Screening crystals that contain silicon for a chosen Debye temperature

Which of these 15 crystals that contain silicon has a Debye temperature of 198.3 K? We accept anything within 20.0 K and check candidates one by one with LDA calculations in CP2K.

Here is the volume per atom for each candidate, known from earlier calculations:

```
candidate,structure,volume per atom (Å³)
Cu2HgSiTe4,Ama2,27.11
ZnAl2SiAs4,I-42m,21.59
SiSnC2,P3m1,12.61
Si3Sn,P3m1,22.56
ZnSiN2,P3m1,10.21
SiGe4Sn3,P-43m,25.39
Si4Ge5Sn,I-4,21.71
Si3SnC4,P-43m,11.22
SiC,rock salt,7.98
VSi2,P6_422,12.19
Si5Pb,P3m1,21.95
CaMgSi,half-Heusler,24.46
SiGe4Sn5,Cm,26.77
Ti2SiGe,C2/m,14.52
SiGe,rock salt,17.01
```

Earlier results give a useful rule for crystals that contain silicon: where the volume per atom is larger, the Debye temperature is mostly lower. We let this guide the choice.

We start with SiSnC2, and its Debye temperature comes out as 692.4 K. Too high. CaMgSi, whose volume per atom is 24.46 Å³, is larger in volume per atom and gives 450.2 K. The result exceeds the target. The next choice, SiGe4Sn5, has a larger volume per atom of 26.77 Å³ and gives 285.5 K. The result exceeds the target, so a larger volume per atom is needed. Cu2HgSiTe4 has 27.11 Å³ and gives 208.3 K. That matches the target of 198.3 K, and we can stop after four runs.